Which of the crystals that contain zinc comes closest to the wanted formation energy

This search runs through 13 crystals that contain zinc to find a formation energy of -0.6954 eV/atom, allowing 0.0800 eV/atom. Calculations with PBE in GPAW are done for one crystal at a time.

Earlier calculations provide the following volume per atom for the candidates.

```json
[
  {"candidate": "MgZnAl4S8", "structure": "F-43m", "volume per atom (Å³)": 18.800},
  {"candidate": "Ca2ZnCdO4", "structure": "P4/mmm", "volume per atom (Å³)": 13.051},
  {"candidate": "ZnGeAsP", "structure": "R3m", "volume per atom (Å³)": 22.255},
  {"candidate": "Zn3SO2", "structure": "Cmc2_1", "volume per atom (Å³)": 14.519},
  {"candidate": "MgZnAl4Se8", "structure": "F-43m", "volume per atom (Å³)": 22.316},
  {"candidate": "ZnSnSbP", "structure": "Pmm2", "volume per atom (Å³)": 27.555},
  {"candidate": "ZnSnO3", "structure": "R-3", "volume per atom (Å³)": 11.828},
  {"candidate": "Zn3CdSe4", "structure": "Amm2", "volume per atom (Å³)": 24.996},
  {"candidate": "Zn6AlSb", "structure": "R-3m", "volume per atom (Å³)": 18.111},
  {"candidate": "Lu2ScZn9", "structure": "P-3m1", "volume per atom (Å³)": 17.893},
  {"candidate": "Zn2SeS", "structure": "R-3m", "volume per atom (Å³)": 17.901},
  {"candidate": "Mg3ZnO4", "structure": "Cmmm", "volume per atom (Å³)": 9.747},
  {"candidate": "MgZn2CdTe4", "structure": "Pm", "volume per atom (Å³)": 32.172}
]
```

Earlier results for crystals that contain zinc show that those with a larger volume per atom mostly have a higher formation energy. This guides the choice.

1. For the first candidate, Zn3SO2, the calculated formation energy is -1.1788 eV/atom.
2. The value lies below the target. Next comes MgZnAl4S8, which has a larger volume per atom, namely 18.800 Å³, and gives -1.1129 eV/atom.
3. This is too low, so a crystal with a larger volume per atom is next: MgZnAl4Se8, with 22.316 Å³. It gives -0.8758 eV/atom.
4. By a linear estimate from the last two results, the target corresponds to a volume per atom near 24.991 Å³. Zn3CdSe4, with 24.996 Å³, is the closest remaining candidate and gives -0.6747 eV/atom.

This is the crystal sought. The search ends after four runs.